For WP2 (Cmc2_1), the strain along [010] under uniaxial stress is varied until the volume per atom comes within 0.02 Å³ of 15.06 Å³, with each setting calculated in VASP at the PBE level. Calculations can be performed only at -2, -1, 0, +1 and +2 %.

At 0 %, a value of 14.90 Å³ is obtained in the first run. So far the result is too low. It is known that stretching a crystal usually gives it more volume. The search is therefore moved to +2 %, and 15.06 Å³ is obtained. This is within the tolerance around the target of 15.06 Å³, and the search is ended after two runs.